# Finding a target longitudinal speed of sound among crystals that contain cobalt

Question: which of 14 crystals that contain cobalt has a longitudinal speed of sound of 5.187 km/s, within 0.050 km/s? Method: EAM in LAMMPS, one candidate per run.

The mean atomic mass is available for all candidates before the search. The list follows.

```
candidate   structure  mean atomic mass (u)
Fe2Co2Ni          R3m                 57.65
Fe2CoCu          Cmmm                 58.54
Al2CoPd6           Cm                 83.49
CoNi6Cu        P4/mmm                 59.33
CoNi2Cu2         R-3m                 60.68
Co5NiPt2         Immm                 92.94
Co3NiCu2         C2/m                 60.43
FeCo3      Cu3Au type                 58.16
FeCoNiPt           Pm                 92.14
Fe2CoPt          Pmm2                 91.43
Co3NiPt          P3m1                 86.11
Fe6CoPt          R-3m                 73.64
CoAg           P4/nmm                 83.40
Co3Pd           P-6m2                 70.80
```

Earlier results for crystals that contain cobalt show that a higher mean atomic mass mostly goes with a lower longitudinal speed of sound. This guides the choice of candidates.

Fe2CoPt is calculated first. It gives 4.225 km/s.

Below the target. The search turns to CoNi2Cu2, whose mean atomic mass is 60.68 u, a lower value. Its result is 5.169 km/s.

That is close enough to 5.187 km/s. This crystal is the one looked for.